# The biaxial strain in the (001) plane needed for a set density of Cu (fcc)

Search over biaxial strain in the (001) plane for Cu (fcc), target density 9.39 g/cm³ within 0.01 g/cm³, using PBEsol in the unnamed code. Settings other than -2.25, -1.5, -0.75 and 0 % cannot be run.

Start at 0 %, giving 9.34 g/cm³. Because stretching a crystal usually lowers its density and the current value is too low, -1.5 % is tried next. It gives 9.44 g/cm³. A straight line through the last two runs reaches the target near -0.75 %. The nearest available setting is -0.75 %, which gives 9.39 g/cm³. The target of 9.39 g/cm³ is met within tolerance, so the search stops here.